Control of band gap in ScAuO2 (P6_3/mmc) by biaxial strain in the (0001) plane

The aim is to find the biaxial strain in the (0001) plane at which ScAuO2 (P6_3/mmc) has a band gap of 2.50 eV, within 0.01 eV. The band gap is calculated with LAK in VASP. The crystal structures were relaxed beforehand with PBEsol. The available settings are limited to -1, -0.5, 0, +0.5 and +1 %.

A first calculation at +1 % gives 2.55 eV. With the extreme setting already giving too high a value, only settings in one direction are left to test. Next is +0.5 %, with a result of 2.50 eV. This meets the target of 2.50 eV within the tolerance, and no further runs are needed.